I wanted to find the pressure at which YOs2ReSi2 (Cmmm) has a density of 12.14 g/cm³ (tolerance 0.02 g/cm³), so I ran VASP with PBE at several settings. Any run I do has to be at one of 0, 1.5, 3, 4.5 and 6 GPa, as no other settings are possible.

I began with 0 GPa, which gave 11.90 g/cm³. The value so far was too low. Since pressure raises the density, I knew which side to go to, and the next run at 1.5 GPa gave 11.98 g/cm³. From a linear estimate based on the last two results, the target should lie near 4.5 GPa. I ran the closest available setting, 4.5 GPa, and got 12.14 g/cm³. That falls within the tolerance, so I did not need further runs. It took three runs in all.

I have put all of these runs in a table below, in the order they were done.

```
pressure (GPa)  density (g/cm³)
0                         11.90
1.5                       11.98
4.5                       12.14
```